**Identification of a crystal with a given formation energy among crystals that contain titanium**

Among 10 crystals that contain titanium, one is sought whose formation energy equals -0.3810 eV/atom to within 0.0500 eV/atom. Candidates are calculated in turn with PBEsol, using VASP.

Earlier calculations provide the mean nearest-neighbour distance for every candidate. These values are given in the following table.

| candidate | structure | mean nearest-neighbour distance (Å) |
|---|---|---|
| ZrTi4N5 | Immm | 2.11 |
| Zr2TiVSi4 | Pmm2 | 2.57 |
| Ti6ZnAlC2 | P4/mmm | 2.23 |
| TiTa3Co8 | P3m1 | 2.46 |
| TiTa2C3 | I4/mmm | 2.16 |
| ZrTi2CoSi4 | Pmm2 | 2.45 |
| LuTi2S4I | P4/mmm | 2.43 |
| TiVN2 | P4/mmm | 2.07 |
| TiAl | C2/m | 2.74 |
| Ti3Al | P6_3/mmc | 2.79 |

Within crystals that contain titanium, earlier calculations show that a higher formation energy mostly accompanies a larger mean nearest-neighbour distance. Candidates are chosen with this in mind.

The search begins with Zr2TiVSi4. Its formation energy is calculated to be -0.5815 eV/atom. As the result falls short of the target, the next candidate should have a larger mean nearest-neighbour distance. TiAl, with 2.74 Å, gives -0.3539 eV/atom. Its value lies within the tolerance, and this crystal is accordingly the one that was sought. The search required two runs.